For Hf2TiNiSi8 (Pm), the biaxial strain in the (001) plane required for a volume per atom of 15.784 Å³ within 0.030 Å³ is located by successive PET-OMat-S runs in UPET. Calculations are available only at the following settings: 0, +1.5, +3 and +4.5 %.

At 0 %, the initial calculation yields 15.339 Å³. The current value is too low. Since stretching a crystal usually gives it more volume, the next run uses +1.5 % and gives 15.568 Å³. A straight line through the last two runs reaches the target at about +2.9 %. The nearest available setting, +3 %, gives 15.772 Å³. The target of 15.784 Å³ is thus reached within tolerance after three runs.